The question is which of 13 crystals of four elements has a mean nearest-neighbour distance of 1.96 Å, within 0.03 Å. It is answered by calculating the mean nearest-neighbour distance of the candidates one by one, with PW91 in VASP 6.6.1. Each candidate has a known mean atomic mass, and these values are listed in the following table.

```
candidate   structure  mean atomic mass (u)
Zn2CdHgS4        P3m1                  71.5
Zn2SiGeN4          Pc                  35.9
Zr2TaSbN4       P-6m2                  67.6
CaSnB2O6          R-3                  27.6
ZrHf2SiO8        Pmmm                  50.4
Sc2Al2InN5       Imm2                  32.9
MgZnSnO4         Imma                  38.9
NbMnAlCo        F-43m                  58.4
YScAl2N4         Pmm2                  30.5
CaAl2GaAs        P3m1                  47.7
Al2InAsN4       P-42m                  37.5
ZrTiPb2O6        Pmm2                  64.9
HfTiRuN3         P3m1                  61.6
```

For crystals of four elements, the mean atomic mass and the mean nearest-neighbour distance have mostly risen together in earlier results: a higher mean atomic mass went with a larger mean nearest-neighbour distance. The next candidate is chosen on this basis.

To begin with, the mean nearest-neighbour distance of NbMnAlCo is calculated. It is 2.57 Å. The value is too high. The next candidate is therefore CaSnB2O6, whose mean atomic mass of 27.6 u is lower, and 1.56 Å is found for it. If a straight line is drawn through the last two results, the target is expected at a mean atomic mass of about 39.8 u. The closest candidate left is MgZnSnO4 (38.9 u), for which 2.03 Å is obtained. A linear estimate from the last two results gives a mean atomic mass of about 37.2 u for the target. Among those left, Al2InAsN4 is nearest with 37.5 u. It gives 1.99 Å. The crystal that was sought has thus been found.